For a set of 14 crystals that contain aluminium, a candidate with a bulk modulus of 106 GPa, within 5 GPa, was sought. The calculations were performed with SevenNet 0.13.0 and SevenNet-0, one candidate at a time. Below, the volume per atom known from earlier calculations is tabulated for each of the candidates.

```
candidate           volume per atom (Å³)
AlAg (R-3m)                         17.0
AlAuSe2 (P6_3/mmc)                  24.0
AlIn3Tl2Sb6 (C222)                  36.4
AlCoAu (P3m1)                       14.4
AlGaInP3 (Imm2)                     22.5
Al3BSbAs3 (Ima2)                    22.1
AlInO3 (R3c)                        10.6
BaAlGaH2O3 (P-62c)                  13.4
Hf3NbAl12 (Im-3m)                   16.8
Al2Ga5Sb4As3 (R3m)                  27.3
AlAuO2 (R-3m)                       11.5
Nb6AlIn (Pm-3)                      18.4
ZrHfAl6 (Cmcm)                      17.3
Zn2AlCuTe4 (Aem2)                   28.8
```

The choice of the next candidate was based on earlier results for crystals that contain aluminium, according to which a larger volume per atom is mostly accompanied by a lower bulk modulus.

1. The calculation for AlIn3Tl2Sb6, chosen as the first candidate, yielded 37 GPa.
2. Since the value fell short of the target, AlAuSe2, with a smaller volume per atom of 24.0 Å³, was calculated next, yielding 58 GPa.
3. The result lay below the target. Accordingly, a candidate with a smaller volume per atom was selected, namely Hf3NbAl12 (16.8 Å³), which gave 109 GPa.

After three runs, Hf3NbAl12 was identified as meeting the target of 106 GPa, with 109 GPa.